Search among crystals of space group I-42d for a target band gap

This report covers a search among 15 crystals of space group I-42d for a band gap of 1.479 eV within 0.060 eV. Each candidate is calculated separately with WC in FLEUR. All structures were first relaxed with r2SCAN and then used as input. Values of mean atomic mass, available for all candidates, are given in the following table.

| candidate | mean atomic mass (u) |
|---|---|
| InCuSe2 | 84 |
| GaAlP2 | 40 |
| MgSiP2 | 29 |
| LiGaS2 | 35 |
| CuInS2 | 61 |
| CdGeAs2 | 84 |
| AlAgTe2 | 98 |
| SiSnAs2 | 74 |
| In2AsP | 84 |
| GaAgSe2 | 84 |
| GePbP2 | 85 |
| CdSiP2 | 51 |
| In2BiAs | 128 |
| CdGeP2 | 62 |
| MgGeP2 | 40 |

Earlier results for crystals of space group I-42d show that those with a higher mean atomic mass mostly have a smaller band gap. This guides the choice of candidates.

The search begins with In2BiAs, for which the result is 0.000 eV. This is too low, so a crystal with a lower mean atomic mass is next: InCuSe2, with 84 u. It gives 0.000 eV. Since the result is below target, LiGaS2 is chosen for its lower mean atomic mass of 35 u. It gives 2.943 eV. By a linear estimate the target corresponds to a mean atomic mass of about 59 u. The nearest remaining candidate, CuInS2 (61 u), gives 0.000 eV. Linear estimate from the last two points: mean atomic mass about 48 u. The closest remaining candidate is CdSiP2, at 51 u, which yields 1.256 eV. Below target. The next candidate, GaAlP2, has a lower mean atomic mass of 40 u and returns 1.481 eV. The value agrees with 1.479 eV within tolerance, which identifies this crystal as the one being searched for.